Finding the biaxial strain in the (001) plane that gives SbTe4 (P4/mcc) a target mean nearest-neighbour distance

I searched for the biaxial strain in the (001) plane that gives SbTe4 (P4/mcc) a mean nearest-neighbour distance of 2.9144 Å, accepting a deviation of 0.0002 Å. All runs used PET-OMat-S with UPET 0.3.1. It should be said that the calculations are restricted to -2.25, -1.5, -0.75 and 0 %.

At 0 %, the calculation gives 2.9138 Å.

With the first run at the end of the available range giving a value that is too low, all remaining settings lie on one side of it. Of these, -0.75 % is tried next and gives 2.9143 Å. That is close enough to the target of 2.9144 Å, and the search concludes after two runs.